The aim is to find, among 10 crystals of space group Cmmm, one with a density of 17.5 g/cm³ within 0.3 g/cm³. Candidates are calculated one at a time with r2SCAN in VASP.

For all candidates the mean atomic mass is known in advance, as listed here.

| candidate | mean atomic mass (u) |
|---|---|
| Ba3Ge4 | 100.36 |
| Y3InN4 | 54.70 |
| Ba2SrTi3O9 | 43.32 |
| Ba3HfSn2S9 | 74.43 |
| Al3Au5 | 133.22 |
| Al6Co2RhRu3 | 57.16 |
| NbRe3 | 162.88 |
| La3Sc2TiO9 | 46.57 |
| ZrTa2NbN4 | 75.26 |
| BiSbO4 | 65.79 |

Earlier results for crystals of space group Cmmm show that those with a higher mean atomic mass mostly have a higher density. This guides the choice of candidates. First, BiSbO4 is calculated, giving 7.7 g/cm³. Since the result is too low, NbRe3 is chosen next for its higher mean atomic mass of 162.88 u. The result is 17.5 g/cm³. The crystal therefore meets the requirement, and the search stops after two runs.